I wanted to find the biaxial strain in the (0001) plane at which Hf4Al2CN (P-3m1) has a mean nearest-neighbour distance of 2.423 Å (tolerance 0.001 Å), so I ran Quantum ESPRESSO 7.5 with PBE at several settings. Any run I do has to be at one of -2.4, -1.6, -0.8 and 0 %, as no other settings are possible.

Starting at 0 %, I got a value of 2.433 Å. The last result was too high, and since stretching a crystal usually moves its atoms apart, -0.8 % was the sensible next setting. That run gave 2.428 Å. The last two runs, joined by a straight line, point to about -1.60 %. I went with -1.6 %, the closest I could do, which gave 2.423 Å. That falls within the tolerance, so I did not need further runs. It took three runs in all.